A target mean nearest-neighbour distance among crystals of space group Fddd

Using GPAW at the PBEsol level, we looked for a crystal among 15 crystals of space group Fddd whose mean nearest-neighbour distance is 2.4703 Å, within 0.0100 Å, one calculation at a time.

Each candidate's mean atomic mass, already known, is given below.

\begin{tabular}{lr}
\hline
candidate & mean atomic mass (u) \\
\hline
K2LiVS4 & 33 \\
TiGe2 & 64 \\
Cs2LiVS4 & 56 \\
Mg2Nb & 47 \\
Cs2Pd3Se4 & 100 \\
HfGe2 & 108 \\
TaSi2 & 79 \\
TiSi2 & 35 \\
ZrGe2 & 79 \\
Al2Ru & 52 \\
Cs2NaTaS4 & 75 \\
Al2Co & 38 \\
Na2Pd3Se4 & 76 \\
K2VAgS4 & 46 \\
NbCd2 & 106 \\
\hline
\end{tabular}

Going by earlier results for crystals of space group Fddd, candidates with a higher mean atomic mass should mostly have a larger mean nearest-neighbour distance, so the choice is made on that basis.

1. First up is HfGe2: its mean nearest-neighbour distance comes out at 2.7036 Å.
2. The value is too high, so the next candidate, Cs2LiVS4, has a lower mean atomic mass (56 u). It yields 2.5215 Å.
3. A linear estimate from the last two points suggests a mean atomic mass near 41 u. The closest remaining candidate is Al2Co, at 38 u, giving 2.4144 Å.
4. From the last two runs, a linear estimate points to a mean atomic mass of about 47 u. Mg2Nb, with 47 u, is closest among the rest and yields 2.7744 Å.
5. Above the target, hence a lower mean atomic mass: K2VAgS4, with 46 u, gives 2.4728 Å.

So this is the one, and the search is complete after five runs.